### Finding the share of Se replaced by S that gives MoSe2 (single layer) a chosen band gap

At what share of Se replaced by S does MoSe2 (single layer) reach a band gap of 1.457 eV, to within 0.010 eV? Calculations with PBE in VASP answer this. We can run calculations at 0, 16.7, 50, 83.3 and 100 % and at no other settings.

The search begins with a run at 16.7 %, giving 1.489 eV. That is too high, and a single run does not show which way to go, so a second run is made at 50 %. It gives 1.539 eV. That moved away from the target, so we turn round and try 0 %, on the other side, which gives 1.450 eV. That is within the tolerance, and the search is complete. Interpolated between the runs, the setting for exactly 1.457 eV is about 3.0 %.

All of the runs above are collected in the following table, in the order in which they were made.

```
share replaced (%)  band gap (eV)
16.7                        1.489
50                          1.539
0                           1.450
```